Matching a chosen shear modulus within crystals of space group Pmn2_1

One at a time, 9 crystals of space group Pmn2_1 are calculated with PET-OMat-S in UPET 0.3.1 until one has a shear modulus of 21.92 GPa, within 3.00 GPa. Each candidate has a known volume per atom from earlier calculations. They are as follows.

| candidate | volume per atom (Å³) |
|---|---|
| Ga2AsP | 22.3 |
| NbCo2ReP2 | 12.4 |
| ScNbSn2 | 22.2 |
| Cs2SnPbI6 | 47.9 |
| ScNbGe2 | 18.0 |
| Al2NiPt | 14.0 |
| Ga2SbAs | 26.8 |
| Mg3Zn3Se4S2 | 24.0 |
| ScNbSi2 | 16.6 |

Earlier results for crystals of space group Pmn2_1 show that those with a larger volume per atom mostly have a lower shear modulus. This guides the choice here, though the rule is drawn from crystals of space group Pmn2_1 only.

Starting with ScNbSn2, the result is 33.35 GPa. That is too high, so next comes a crystal with a larger volume per atom: Mg3Zn3Se4S2, at 24.0 Å³. It gives 21.74 GPa. The crystal matches the target of 21.92 GPa, so no further crystals need checking.